For MgTiO3 (R-3), the biaxial strain in the (0001) plane is sought at which the minimum direct gap comes to 3.564 eV within 0.004 eV. The runs use WC in FLEUR MaX-R8.1. All structures come from an earlier relaxation with PBE. Calculations are available only at the following settings: -2, -1, 0, +1 and +2 %.

At 0 %, the first run yields 3.543 eV. This is too low, and one run does not show which way to go. A second run at +2 % gives 3.473 eV. The last two runs, joined by a straight line, meet the target at about -0.6 %. The run at -1 %, the nearest available, gives 3.562 eV. The result meets the target of 3.564 eV within the tolerance, so no further run is needed. The search took three runs.